**Finding a crystal with a set mean nearest-neighbour distance among crystals that contain gallium**

Goal: find among 16 crystals that contain gallium a crystal whose mean nearest-neighbour distance is 2.4295 Å, within 0.0300 Å. Each candidate was calculated separately with r2SCAN in the unnamed plane-wave code. The mean atomic mass was already known for every candidate and is listed below.

| candidate | mean atomic mass (u) |
|---|---|
| Al2Ga4P3N3 (P3m1) | 38.98 |
| GaNi4Sn2Sb (I4/mmm) | 82.96 |
| Ga2CuAgTe2SeS (P1) | 84.64 |
| Ga3AlN4 (Cm) | 36.52 |
| Ga2InN3 (P6_3mc) | 49.38 |
| Hf3Ga2 (P4/mbm) | 134.98 |
| AlGaAg2O4 (P-3m1) | 47.06 |
| SrGa2Pt3 (P6/mmm) | 135.38 |
| AlGaIn2S6 (Cm) | 51.87 |
| Ti2GaNi2P (R3m) | 52.30 |
| Ga4P3N (R3m) | 48.23 |
| Ga3O4 (Fd-3m) | 39.02 |
| AlGaIn2Sb4 (P3m1) | 101.67 |
| Ga3InAs2P2 (Fmm2) | 66.97 |
| Ga2CuAgTe3Se (Pc) | 96.58 |
| Al5GaN6 (P31m) | 24.06 |

Among crystals that contain gallium, a higher mean atomic mass had mostly gone with a larger mean nearest-neighbour distance in earlier results, and we chose candidates accordingly. A first calculation for AlGaIn2S6 gave 2.3871 Å. This was too low, so a crystal with a higher mean atomic mass came next: Ti2GaNi2P, whose mean atomic mass is 52.30 u. It gave 2.3695 Å. For Ti2GaNi2P, the value moved away from the target, which showed that the mean atomic mass was not the only factor. We carried on with the search. Since the result was too low, we chose Ga3InAs2P2, with a higher mean atomic mass (66.97 u). Its result was 2.4168 Å. This was the crystal we were looking for, so the search ended after three runs.